The aim of this search is to find the biaxial strain in the (11-20) plane at which the density of CaCu5 (P6/mmm) reaches 6.90 g/cm³, within 0.01 g/cm³. Each setting is checked by a calculation with PBEsol in Quantum ESPRESSO. The available settings are -0.5, 0, +0.5 and +1 %, and runs at any other setting are not possible.

At 0 %, the starting point, the result is 6.87 g/cm³.

The value obtained so far is too low. Because stretching a crystal usually lowers its density, the search moves to −0.5 %, which gives 6.90 g/cm³. This meets the target within the allowed tolerance, and the search ends with two runs in total.